## Finding the share of Si replaced by C at which Si3Ge5 (P-43m) reaches a wanted density

At which share of Si replaced by C does the density of Si3Ge5 (P-43m) reach 4.762 g/cm³, within 0.070 g/cm³? We answer this with GFN1-xTB calculations in tblite. Runs can be performed at 0, 33.3, 66.7 and 100 %, but not at any intermediate setting.

Our first run is at 0 % and gives 3.964 g/cm³.

A value that is too low at an end setting leaves only one direction open. Moving that way, we try 33.3 % next and find 4.313 g/cm³.

Fitting a straight line to the last two runs gives about 76 %. Running at 66.7 %, the nearest setting, yields 4.762 g/cm³.

This is within the tolerance, so the search ends here after three runs.